Our goal here: a mean nearest-neighbour distance of 2.0423 Å for KNbO3 (R3m), within 0.0010 Å, by choosing the right biaxial strain in the (11-20) plane. All runs are done with HSE06 in the unnamed plane-wave code. Runs can only be done at the following settings: -4.5, -3, -1.5 and 0 %.

We start at −3 % and get 2.0383 Å. It helps to remember that stretching a crystal usually moves its atoms apart. Our value is too low, so −1.5 % is the next setting on the right side, and it gives 2.0424 Å. That falls within the tolerance, so the search is finished. Between the runs, an interpolation puts exactly 2.0423 Å at roughly −1.54 %.